We searched for the biaxial strain in the (0001) plane at which Ga2In2Se3S (P3m1) had a maximum zone-centre phonon frequency without LO shift of 290.9 cm⁻¹, allowing a deviation of 1.0 cm⁻¹. All runs used PET-MAD-S 1.6+D3(BJ) in UPET. We restricted ourselves to -2, -1, 0, +1 and +2 %, because no calculations could be carried out at any other setting.

We began with a run at 0 %, which gave 302.8 cm⁻¹. Too high. One run did not tell us the direction, so we made a second one at +1 % and got 295.3 cm⁻¹. Using a linear estimate from the last two runs, we expected the target at about +1.6 %. The run at +2 %, the nearest available setting, gave 288.2 cm⁻¹. Neither +1 % nor +2 % gave a result within the tolerance, although the target of 290.9 cm⁻¹ fell between them, and no setting lay between these two. The best we could do was +2 %, at 288.2 cm⁻¹. Drawing a straight line between the two results, we estimated that the target would be reached at about +1.6 %.

The table below lists all the runs described above, in the order in which they were made.

```json
[
  {"strain (%)": 0, "max. phonon at Γ, no LO shift (cm⁻¹)": 302.8},
  {"strain (%)": 1, "max. phonon at Γ, no LO shift (cm⁻¹)": 295.3},
  {"strain (%)": 2, "max. phonon at Γ, no LO shift (cm⁻¹)": 288.2}
]
```